### Pressure as a control on the minimum direct gap of Ga7InSe7S (P3m1)

The task: find the pressure at which Ga7InSe7S (P3m1) has a minimum direct gap of 0.636 eV, within 0.002 eV. We calculate with rev-vdW-DF2 in VASP. Runs are available at 0, 1.5, 3, 4.5 and 6 GPa and at no other setting, so the answer must be one of these.

A first calculation at 0 GPa gives 0.631 eV. Our first choice is the setting at one end of the range, and the result is too low. Only one side is left to search. We continue with 1.5 GPa, which gives 0.637 eV.

With this value inside the tolerance, the search is complete after two runs. An interpolation gives about 1.25 GPa as the setting for exactly 0.636 eV.